## Searching crystals that contain molybdenum for a chosen net spin moment per atom

Among 13 crystals that contain molybdenum, we look for a net spin moment per atom of 0.517 μB with a tolerance of 0.020 μB. The net spin moment per atom of each candidate is calculated with PBEsol in GPAW 26.7.0, one at a time. The structures used here are not relaxed with the same method. They were relaxed earlier with PBE. Before choosing, we collect what is already known. Earlier calculations provide the density of states near the Fermi level for each candidate:

```
candidate     structure  DOS within 0.2 eV of the Fermi level (states/eV per atom)
K2MoBr3Cl3          R3m                                                       0.62
Ca2FeMoBi4        P-4m2                                                       0.69
CrMo3N4            P2/m                                                       0.55
TiCrMo2B4          Amm2                                                       0.57
FeMo3N4            P2/m                                                       0.60
Co2Mo       cubic Laves                                                       1.65
CrMoO6           P4/mmm                                                       0.53
Co6WMo            P-6m2                                                       1.03
Hf3MoSi4             Pm                                                       0.53
FeNiPtMo           P4mm                                                       0.85
CoRu2Mo           P-6m2                                                       1.15
MnMo3N4            P2/m                                                       0.58
Al4Co2WMo          Pmm2                                                       0.81
```

For crystals that contain molybdenum, earlier results give a useful rule: when the density of states near the Fermi level is higher, the net spin moment per atom is mostly larger too. The choice below follows this rule. Starting with Al4Co2WMo, we obtain 0.108 μB. The result is below the target. The next choice is a crystal with a higher density of states near the Fermi level: CoRu2Mo, at 1.15 states/eV per atom. It gives 0.365 μB. This is too low, so the next candidate should have a higher density of states near the Fermi level. We take Co2Mo, whose density of states near the Fermi level is 1.65 states/eV per atom. It gives 0.515 μB. No further crystals need to be checked, because this result is within the tolerance. This crystal is the one that was looked for.